The target is a density of 5.72 g/cm³, within 0.09 g/cm³, and the candidates are 12 crystals that contain cadmium. Calculations with MACE-MPA-0 in MACE are run for one candidate after another. The candidates are listed below together with their mean atomic mass, which does not need to be calculated.

| candidate | structure | mean atomic mass (u) |
|---|---|---|
| Cd3AsP | Cmme | 89 |
| MnCdS2 | R-3m | 58 |
| CaCdSnH2 | P3m1 | 55 |
| Sr2CdGeO5 | Pmm2 | 49 |
| CdSn3O4 | P4/mmm | 67 |
| Zn2CdS3 | P3m1 | 57 |
| CdCuS2 | P-4m2 | 60 |
| Cd2Ni3Sn2 | C2/m | 91 |
| Zn5CdS6 | R3m | 53 |
| ZnCdSe2 | Cm | 84 |
| Mg2Zn3CdSe6 | P3m1 | 69 |
| In2CdTe2Se2 | C2 | 108 |

Earlier results for crystals that contain cadmium show that those with a higher mean atomic mass mostly have a higher density. The next candidate is chosen with this in mind. For the first candidate, Cd2Ni3Sn2, the calculation gives 8.32 g/cm³. Since the value is too high, a candidate with a lower mean atomic mass is chosen next. This is Sr2CdGeO5, whose mean atomic mass is 49 u, and its result is 5.09 g/cm³. The last two results, joined by a straight line, meet the target at a mean atomic mass of about 57 u. Of the remaining crystals, Zn2CdS3 (57 u) is closest. It gives 4.25 g/cm³. Contrary to the rule of thumb, Zn2CdS3 lies further from the target than the previous candidate. This shows that the mean atomic mass is not the only factor, and the search goes on. Since the value is too low, a candidate with a higher mean atomic mass is chosen next. This is Cd3AsP, whose mean atomic mass is 89 u, and its result is 5.70 g/cm³. This crystal is the one that was looked for, so the search ends here.